## Finding the biaxial strain in the (001) plane that gives CsCl (CsCl type) a chosen strain normal to the plane

We want the biaxial strain in the (001) plane that brings the strain normal to the plane of CsCl (CsCl type) to −0.68 %, to within 0.07 %. Calculations with PBEsol in VASP 6.6.1 are used to find it. In this workflow the setting can take the values -1.5, -0.75, +0.75 and +1.5 % and nothing in between.

At −0.75 %, the first calculation gives 0.38 %. The current value is too high. Since a crystal that is stretched in a plane usually gets thinner across it, the next setting has to lie on the side that corrects this, which is +0.75 %. It gives −0.35 %. Drawing a straight line through the last two results, we expect the target near +1.43 %. We run the closest available setting, +1.5 %, and get −0.67 %. With that, the target is reached within the tolerance and the workflow stops.